Search among 9 single layers for a density of states near the Fermi level of 0.905 states/eV per atom, within 0.030 states/eV per atom. Each candidate is calculated separately with revPBE, using SIESTA 5.4.2.

Previous calculations provide the mean nearest-neighbour distance of all candidates. They are collected in the following table.

| candidate | mean nearest-neighbour distance (Å) |
|---|---|
| HfWTe2Se2 | 2.693 |
| NbSO | 2.241 |
| VBrO | 2.169 |
| CoSe2 | 2.426 |
| ZrSnSe4 | 2.750 |
| TaO2 | 2.093 |
| CoS2 | 2.275 |
| ZrSnTe4 | 2.956 |
| CoTe2 | 2.604 |

In earlier results for single layers, the mean nearest-neighbour distance and the density of states near the Fermi level mostly move in opposite directions: a larger mean nearest-neighbour distance, a lower density of states near the Fermi level. This trend guides the search among the candidates.

The search begins with ZrSnSe4, which gives 0.227 states/eV per atom. Since the value is below the target, we move to a smaller mean nearest-neighbour distance and take VBrO, whose mean nearest-neighbour distance is 2.169 Å. The result is 0.831 states/eV per atom. Fitting a straight line to the last two results gives a mean nearest-neighbour distance of roughly 2.098 Å. Of those left, TaO2 (2.093 Å) is nearest, and its value is 0.890 states/eV per atom. The result is within the tolerance, so this is the crystal that was looked for.